For MgTe2 (Pa-3), the biaxial strain in the (111) plane is sought at which the band gap equals 1.746 eV to within 0.005 eV. The runs were made in GPAW 26.7.0 with HSE06@PBE. Relaxation of the crystal structures was carried out earlier with PBE. For this question, results can be obtained at -1.5, -0.75, 0, +0.75 and +1.5 % only.

A first run was made at 0 %, giving 1.769 eV. The result is too high. Since one run does not show which way to go, a second run was made at -0.75 %, giving 1.745 eV. The tolerance is met, so the search is ended here.